**Adjustment of share of Nb replaced by Ti to reach a specified density for TaNb3O8 (Pmmm)**

For TaNb3O8 (Pmmm), the share of Nb replaced by Ti yielding a density of 6.19 g/cm³ to within 0.06 g/cm³ is sought. MACE-MPA-0 calculations with MACE are used for this purpose. Only the settings 0, 33.3, 66.7 and 100 % were accessible to the calculations.

The search is started at 0 %, where 6.67 g/cm³ is obtained. The value from the first run at an extreme setting was found to be too high, which left settings on one side only. 66.7 % was taken next and gave 5.99 g/cm³. A straight line through the last two runs reaches the target at about 47 %. The nearest available setting, 33.3 %, gives 6.31 g/cm³. No setting meets the tolerance. The neighbouring settings 33.3 % and 66.7 % give results either side of the target of 6.19 g/cm³, but neither lies close enough. The nearer is 33.3 %, with 6.31 g/cm³, and a straight line between the two results reaches 6.19 g/cm³ at about 46 %.